Control of lattice parameter c in Zn4TeSe2S (Pmm2) by pressure

We determine, with PBEsol calculations in Quantum ESPRESSO, the pressure that brings the lattice parameter c of Zn4TeSe2S (Pmm2) to 5.6056 Å within 0.0050 Å. The available settings are limited to 0, 1, 2 and 4 GPa.

At 0 GPa, the first run yields 5.6391 Å. Given that pressure usually shortens the lattice parameters and that the present value is too high, the next run uses 1 GPa. Its result is 5.6091 Å. The result lies within the tolerance, so the search stops here.